Which of 9 crystals of space group R-3m has a volume per atom of 11.38 Å³, to within 0.90 Å³? To answer this, the volume per atom is calculated for individual candidates in turn, using r2SCAN in VASP 6.6.1.

Each candidate is listed below together with its known mean atomic mass.

| candidate | mean atomic mass (u) |
|---|---|
| NaAs3 | 62 |
| LiNiO2 | 24 |
| LaCdPO | 75 |
| LiBiSe2 | 93 |
| CsTe2Se6 | 96 |
| ZrHf3C4 | 84 |
| AlInO2 | 43 |
| Ta2Nb3P5 | 80 |
| GaCuTe2 | 97 |

The selection relies on a trend seen in earlier results for crystals of space group R-3m: those with a higher mean atomic mass mostly have a larger volume per atom.

Starting with LiNiO2, the calculation yields a volume per atom of 8.28 Å³. Since the result falls short of the target, the next candidate should have a higher mean atomic mass. This is AlInO2 (43 u), which gives 11.54 Å³. The crystal sought has thus been found after two runs.